This section describes a search among 11 films with (110) faces that contain arsenic for an ionisation energy of 5.260 eV (tolerance 0.050 eV). Candidates were calculated sequentially with HSE06@PBE in GPAW. The structures employed here were taken from earlier relaxations performed with PBEsol.

The band gap of each candidate, as known from earlier calculations, is listed in the table below.

```
candidate       crystal structure                     film  band gap (eV)
BAs(110)              zinc blende                   11.8 Å          0.908
Ga2SbAs(110)                    –   8 Å, Sb at the surface          1.086
Ga2AsP(110)                 I-42d                    9.8 Å          1.440
In2AsP(110)                 I-42d                    8.4 Å          1.650
GaAlAs2(110)               Pmn2_1                    3.6 Å          0.697
GaAs(110)             zinc blende                   14.1 Å          1.341
Ga3AsP2(110)               Cmc2_1                    3.8 Å          2.882
Ga5Sb2As3(110)                  –  10 Å, Sb at the surface          0.904
AlAs(110)                       –  14 Å, As at the surface          1.470
Al2SbAs(110)                    –   9 Å, As at the surface          1.423
Si4AsN3O2(110)                  –   9 Å, As at the surface          1.499
```

Earlier results for films with (110) faces that contain arsenic show that those with a larger band gap mostly have a higher ionisation energy, and this trend was used to guide the choice of candidates.

The first calculation, for Ga2SbAs(110), yields an ionisation energy of 4.722 eV. Being below the target, this result points to a larger band gap. In2AsP(110), with 1.650 eV, was therefore calculated next and gives 5.390 eV. From the last two results, a linear estimate gives a band gap of approximately 1.540 eV. Among the candidates not yet calculated, Si4AsN3O2(110) (1.499 eV) is nearest, and its value is 5.945 eV. That Si4AsN3O2(110) lies further from the target than expected shows that the band gap is not all that matters. As the result exceeds the target, we turned to Al2SbAs(110), whose band gap is smaller (1.423 eV). The calculated value is 5.316 eV. Being above the target, this result points to a smaller band gap. GaAs(110), with 1.341 eV, was therefore calculated next and gives 5.250 eV. Its value matches the target of 5.260 eV within the tolerance, so this is the crystal being looked for.